The bulk modulus is to be calculated with PET-MAD-S 1.6 in UPET, one crystal at a time, until one of 9 crystals of four elements is found with a value of 55 GPa, within 4 GPa. Before the search starts, the mean nearest-neighbour distance of the candidates is already available from earlier calculations. The values are collected here.

| candidate | structure | mean nearest-neighbour distance (Å) |
|---|---|---|
| TaNbTl6Se8 | P-43m | 2.72 |
| ZrHfTi2Ge4 | Pmm2 | 2.65 |
| NbVMo2O8 | P2/m | 1.96 |
| CdSnPbTe3 | P3m1 | 3.14 |
| CdHg2Te2S | P3m1 | 2.71 |
| CsTlIBr | P4/mmm | 3.55 |
| Ca2Y2P2C | P-6m2 | 2.65 |
| MgPbAsP | R3m | 2.59 |
| Al5GaSb4As2 | Pm | 2.54 |

For crystals of four elements, earlier results suggest that the mean nearest-neighbour distance and the bulk modulus mostly move in opposite directions. Candidates with a larger mean nearest-neighbour distance are therefore expected to have a lower bulk modulus. Starting with CsTlIBr, the calculated bulk modulus is 13 GPa. Since the value is too low, the next crystal should have a smaller mean nearest-neighbour distance. The choice is TaNbTl6Se8, at 2.72 Å, and it yields 22 GPa. Because the last result falls short of the target, Al5GaSb4As2 is taken next for its smaller mean nearest-neighbour distance of 2.54 Å. Its result is 55 GPa. The result matches the target of 55 GPa within the tolerance, and this crystal is the one sought. The search ends after three runs.